Which of 11 crystals that contain magnesium has a band gap of 3.55 eV, within 0.10 eV? To answer this, mBJ calculations in VASP were run for one candidate at a time. The crystal structures had been relaxed with PBE before these calculations. The candidates and their known mean atomic masses are listed below.

```
candidate    structure  mean atomic mass (u)
MgZnSnO4        Pmc2_1                 38.91
MgZnSe2           P3m1                 61.91
MgHgSe2           P3m1                 95.71
MgCdTe2            R3m                 97.98
MgCd5Te3S3          Pm                 88.78
MgZn3Cd3O7          Cm                 47.83
MgCd3Te4          P3m1                108.99
LiMg6GaO8       P4/mmm                 21.91
MgCdSn2O6           R3                 47.01
Mg3Zn4CdSe8         Pm                 67.41
Mg3ZnO4          P-6m2                 25.29
```

The search drew on earlier results for crystals that contain magnesium, in which a higher mean atomic mass mostly coincided with a smaller band gap.

The first candidate was Mg3ZnO4, with a calculated band gap of 4.29 eV. Above target, so the search moved to a higher mean atomic mass: MgCdSn2O6 (47.01 u) gave 3.44 eV. Below target, so the search moved to a lower mean atomic mass: MgZnSnO4 (38.91 u) gave 3.55 eV. It matched 3.55 eV within the tolerance, which identified it as the crystal looked for. The search took three runs.